### Shear modulus among crystals that contain hafnium

Which of 12 crystals that contain hafnium has a shear modulus of 93.93 GPa, within 4.00 GPa? Candidates are calculated one after another with PET-OMat-S in UPET 0.3.1.

The table lists the formation energy for each candidate, known from earlier calculations.

```
candidate          formation energy (eV/atom)
HfFe6Si6 (P6/mmm)                     -0.4800
HfFe2MoSb2 (R3m)                      -0.2488
ZrHf3N4 (Imm2)                        -1.7746
ZrHfTiN3 (P3m1)                       -1.7824
HfTiC2 (P4/mmm)                       -0.8743
ScHf2V (Pmm2)                          0.2207
HfCoIr2Si4 (Pm)                       -0.5433
HfTiPd6 (P4/mmm)                      -0.7614
Zr2HfNbSi4 (Pm)                       -0.8187
Zr2HfCrN4 (C2/m)                      -1.4274
Hf6TaSi7 (C2/m)                       -0.4895
HfTiV2Mo8 (Pmm2)                       0.1446
```

Within crystals that contain hafnium, earlier results link a higher formation energy to a lower shear modulus in most cases, which guides the choice of candidates.

The search opens with ScHf2V, whose shear modulus comes out as 21.12 GPa.

The value is below the target. A candidate with a lower formation energy, HfTiC2 at -0.8743 eV/atom, gives 159.78 GPa.

Linear estimate: a formation energy near -0.3543 eV/atom. The closest remaining candidate is HfFe2MoSb2, at -0.2488 eV/atom, with a result of 70.21 GPa.

From a linear estimate the target lies near a formation energy of -0.4144 eV/atom. Among the candidates left, HfFe6Si6 at -0.4800 eV/atom is closest. It returns 87.36 GPa.

A straight line through the last two results puts the target at a formation energy of about -0.5686 eV/atom. Of the remaining candidates, HfCoIr2Si4 comes nearest (-0.5433 eV/atom) and gives 69.27 GPa.

HfCoIr2Si4 does not follow the rule of thumb: its result lies further from the target. The formation energy is only part of the picture. Since the result falls short of the target, Zr2HfNbSi4 follows, its formation energy being lower at -0.8187 eV/atom. The result is 95.62 GPa.

With this result, the crystal sought has been found, and the search stops after six runs.